### Oxygen-doped crystals screened for a target substitution energy

The question addressed here is which of 9 oxygen-doped crystals reaches a substitution energy of 1.1 eV, with a tolerance of 0.1 eV. It is answered by calculating the substitution energy with PBE in VASP 6.6.1, candidate by candidate. Previous calculations give the following values of the distance to the site's neighbours for the candidates.

```
candidate	crystal structure	defect	mean distance to neighbours (Å)
GaInN2	R3m	O-doped, cell of 28 atoms	2.152
HfMoCN	P3m1	O-doped, cell of 36 atoms	2.288
HfC	rock salt	O-doped, cell of 32 atoms	2.374
Hf2CN	P4/mmm	O-doped, cell of 32 atoms	2.368
CaCuF4	I4/mcm	O-doped, cell of 24 atoms	1.826
Si3N4	P6_3/m	O-doped, cell of 42 atoms	1.817
Y2CBrN3	Cmmm	O-doped, cell of 28 atoms	2.256
Si5GeN8	I-4	O-doped, cell of 28 atoms	1.890
Sc3GaN4	Pm	O-doped, cell of 32 atoms	2.219
```

The search is guided by earlier results for oxygen-doped crystals: in these, a larger distance to the site's neighbours is mostly accompanied by a lower substitution energy.

For the first candidate, O-doped Hf2CN, the calculation yields −1.4 eV. Too low. The search turns to O-doped Sc3GaN4, whose distance to the site's neighbours of 2.219 Å is smaller, and finds −2.3 eV. The calculation for O-doped Sc3GaN4 does not follow the rule of thumb, as the result moves away from the target. Other factors besides the distance to the site's neighbours therefore play a part, and further candidates are examined. With the value too low, O-doped Si5GeN8 is chosen next for its smaller distance to the site's neighbours of 1.890 Å. The calculation returns −0.3 eV. This lies below the target. With its smaller distance to the site's neighbours of 1.817 Å, O-doped Si3N4 is calculated next and gives 1.1 eV. This crystal therefore meets the target of 1.1 eV within the tolerance and is the one sought.